# Which strain along [010] under uniaxial stress brings Co5Pd3 (C2/m) to the target density?

The aim is to find the strain along [010] under uniaxial stress at which Co5Pd3 (C2/m) reaches a density of 10.15 g/cm³, to within 0.01 g/cm³. We use PET-OMat-S calculations, run in UPET. The workflow supports runs at -4.5, -3, -1.5 and 0 % and at no other settings.

We start at 0 %, which gives 10.00 g/cm³. The value so far is too low. Since stretching a crystal usually lowers its density, the next setting to try is −1.5 %, which gave 10.07 g/cm³. From a straight line through the two latest points, the target should lie near −3.2 %. At −3 %, the nearest available setting, we get 10.14 g/cm³. That is within the tolerance, so the search stops here.